Using MACE-MPA-0 in MACE 0.3.16, I vary the biaxial strain in the (001) plane until the volume per atom of VPt2Si3 (Pmc2_1) is 15.013 Å³ to within 0.030 Å³. For this, I am restricted to runs at 0, +1, +2 and +3 %.

Run 1 at 0 %: 14.472 Å³. The current value is too low, and stretching a crystal usually gives it more volume. That points me to +1 %, which came out at 14.646 Å³. Drawing a straight line through the last two points puts the target near +3.1 %. At +3 %, the nearest available, the result is 15.015 Å³. That matches 15.013 Å³ within tolerance. Done.